Search across crystals that contain zirconium for a given maximum zone-centre phonon frequency without LO shift

Among 9 crystals that contain zirconium, we look for one whose maximum zone-centre phonon frequency without LO shift lies within 20 cm⁻¹ of 267 cm⁻¹. The calculations use the unnamed code at the PBE level, one candidate at a time. Values of volume per atom from earlier calculations are available for all candidates:

| candidate | structure | volume per atom (Å³) |
|---|---|---|
| ZrTa2 | Fmmm | 19.635 |
| Sr2ZrSnO6 | I4/m | 13.934 |
| Zr3GeO8 | I4/mmm | 10.799 |
| Zr2TiO6 | Immm | 10.590 |
| Sr3ZrSn2O9 | P-3m1 | 14.064 |
| Zr3HfO8 | Immm | 13.014 |
| ZrHfSi2O8 | Pmmm | 10.751 |
| SrCaZr2O6 | Cmmm | 13.840 |
| ZrZnAgC2 | I-4m2 | 19.147 |

The choice of candidate is guided by earlier results for crystals that contain zirconium: in these, the volume per atom and maximum zone-centre phonon frequency without LO shift mostly move in opposite directions, so a larger volume per atom points to a lower maximum zone-centre phonon frequency without LO shift.

The first candidate is ZrHfSi2O8, with a calculated maximum zone-centre phonon frequency without LO shift of 904 cm⁻¹. The result lies above the target. We therefore move to a larger volume per atom and try ZrTa2 (19.635 Å³), which gives 140 cm⁻¹. A straight line through the last two results puts the target at a volume per atom of about 18.158 Å³. Of the remaining candidates, ZrZnAgC2 comes closest (19.147 Å³), and it gives 605 cm⁻¹. The search ends here without a match. On the basis of the results so far and the rule guiding the search, the wanted crystal should have a volume per atom between 19.147 Å³ and 19.635 Å³, but none of the candidates not yet calculated falls in that range. The closest result was that of ZrTa2, at 140 cm⁻¹.